**Finding the uniaxial strain along y at which Pt (fcc) reaches a target pressure**

Target: a pressure of -1.6 GPa ± 0.7 GPa for Pt (fcc). Runs with r2SCAN in the unnamed code vary the uniaxial strain along y until the target is met. Runs are possible only at -0.41, +0.45, +5.45 and +5.86 %.

Starting at +5.45 %, the calculation returns -12.1 GPa. The value so far is too low. Since stretching a crystal lowers the pressure in it, the next run uses -0.41 %. It gives 1.1 GPa. A linear estimate places the target at about +0.79 %. Since +0.45 % is the nearest available setting, the next run uses it and gives -1.2 GPa. With this result inside the tolerance, the search ends. It takes three runs in all.